Target: mean nearest-neighbour distance = 2.9490 Å ± 0.0500 Å. Candidates: 15 crystals that contain potassium. Method: PBEsol in VASP, one candidate per run. The mean atomic mass of each candidate is already known and is listed below.

```
candidate,structure,mean atomic mass (u)
KInBrCl,P4mm,67
Rb2KTa3B2O12,Amm2,48
K3BrCl2,I4/mmm,45
K2TiO3,Immm,29
K2S3N2O3,Pm,25
K3NbO8,I-42m,28
K2Zn6O7,P4_2/mnm,39
K3TaNb2O9,Amm2,42
KIn2Cl3,Immm,63
K10Au2As3P,P3m1,65
KGaTeS,R3m,67
KBiO2,P4mm,70
CsKSn2Cl6,P4/mmm,62
K4ZnAs2,R-3m,53
K2Cd2O3,P2_1/c,50
```

Rule from earlier results, limited to crystals that contain potassium: a higher mean atomic mass mostly goes with a larger mean nearest-neighbour distance. This rule guides the choice.

The first candidate is K2Cd2O3, with a mean nearest-neighbour distance of 2.3091 Å. The result falls short of the target. The next candidate has a higher mean atomic mass: KInBrCl (67 u), giving 3.2542 Å. A linear estimate gives about 62 u for the mean atomic mass required. Among the candidates not yet calculated, CsKSn2Cl6 is closest at 62 u. Its result is 2.9650 Å. This crystal is the one sought, and the search ends after three runs.